We want the number of layers that brings the band gap of SnSe (Pnma) to 0.73 eV, allowing 0.01 eV either way. Calculations with rev-vdW-DF2 in VASP 6.6.1 settle this. The workflow supports runs at 1, 2, 3 and 4 layers and at no other settings.

The starting point is 2 layers, with a result of 0.79 eV. The value is too high. With a single run we cannot yet tell the direction, so the next run is at 4 layers, which gives 0.67 eV. With the target between the values at 2 layers and 4 layers, a run at 3 layers, which sits between them, is the obvious next step. It gives 0.73 eV. That falls within the tolerance, which finishes the search after three runs.